At which strain along [001] under uniaxial stress does the transverse strain of In4AsN3 (P-43m) reach 0.28 %, within 0.07 %? CHGNet 0.3.0 calculations in the chgnet package answer this. The entries for this crystal cover -1.5, -0.75, +0.75 and +1.5 % and no other settings.

Starting at +0.75 %, the run gives -0.31 %. So far the value is too low. It is known that a crystal that is stretched in one direction usually shrinks across it. Accordingly -1.5 % is tried next and yields 0.67 %. A linear estimate through the last two points gives about -0.60 %, so the next run is at -0.75 %. It yields 0.32 %. The result meets the target of 0.28 % within the tolerance. The search is complete.